Among 12 crystals that contain thallium, we search for one with an effective electron mass of 0.60 mₑ within 0.03 mₑ, calculating each candidate separately with PBE in CP2K. Before these calculations, all structures were relaxed with a different method, PBEsol. Earlier calculations give the following values of minimum direct gap for the candidates.

| candidate | minimum direct gap (eV) |
|---|---|
| YTlO3 (R32) | 1.404 |
| CsTlP2S6 (Imm2) | 1.582 |
| RbTlPb2I6 (P4/mmm) | 1.241 |
| CaGaTlN2 (Cm) | 0.673 |
| NaTlPb2I6 (P4/mmm) | 1.191 |
| Na4TlBrCl4 (R-3m) | 3.896 |
| NbTlPb2O6 (Amm2) | 1.720 |
| CaAlTlN2 (Cm) | 1.446 |
| KNa2TlF6 (Fm-3m) | 3.731 |
| CaInTlN2 (Cm) | 0.352 |
| Ga3InTl2P6 (P-4m2) | 0.384 |
| Y2TlCuS4 (Cmcm) | 1.105 |

Here we rely on earlier results for crystals that contain thallium, in which a larger minimum direct gap mostly goes together with a larger effective electron mass. We begin with CsTlP2S6 and obtain 0.75 mₑ. Too high, then. Next is Y2TlCuS4, whose minimum direct gap of 1.105 eV is smaller, and it yields 0.59 mₑ. Here we have found the crystal in question, and no further run is needed.